For a set of 13 crystals that contain cobalt, a candidate with a formation energy of -0.90 eV/atom, within 0.03 eV/atom, was sought. The calculations were performed with the unnamed plane-wave code and PBE, one candidate at a time. For each candidate, the mean atomic mass is already known and is given in the table below.

```json
[
  {"candidate": "FeCoNiPt", "structure": "P4mm", "mean atomic mass (u)": 92.1},
  {"candidate": "Co2Ni2SiGe3", "structure": "Pm", "mean atomic mass (u)": 60.2},
  {"candidate": "InCo4Ni2Sb", "structure": "R-3m", "mean atomic mass (u)": 73.7},
  {"candidate": "Co4NiCu3", "structure": "P2", "mean atomic mass (u)": 60.6},
  {"candidate": "CoSbO3", "structure": "P4mm", "mean atomic mass (u)": 45.7},
  {"candidate": "CoCu", "structure": "WC type", "mean atomic mass (u)": 61.2},
  {"candidate": "CdCo6Ge6", "structure": "P6/mmm", "mean atomic mass (u)": 69.4},
  {"candidate": "Co5Pd3Si8", "structure": "Cm", "mean atomic mass (u)": 52.4},
  {"candidate": "CoNi2Pt", "structure": "C2/m", "mean atomic mass (u)": 92.8},
  {"candidate": "FeCo3", "structure": "P4/mmm", "mean atomic mass (u)": 58.2},
  {"candidate": "CoPd", "structure": "CsCl type", "mean atomic mass (u)": 82.7},
  {"candidate": "IrCo3C", "structure": "Pm-3m", "mean atomic mass (u)": 76.2},
  {"candidate": "AlCoAg2", "structure": "R-3m", "mean atomic mass (u)": 75.4}
]
```

Among crystals that contain cobalt, a higher mean atomic mass has been found in earlier results to go mostly with a higher formation energy, and the selection was guided accordingly.

For CdCo6Ge6, the first candidate, the formation energy was calculated as -0.11 eV/atom. As the value was too high, CoSbO3 was taken next because of its lower mean atomic mass of 45.7 u. A value of -0.90 eV/atom was obtained. This crystal matches the target of -0.90 eV/atom within the tolerance and was accordingly taken as the result of the search.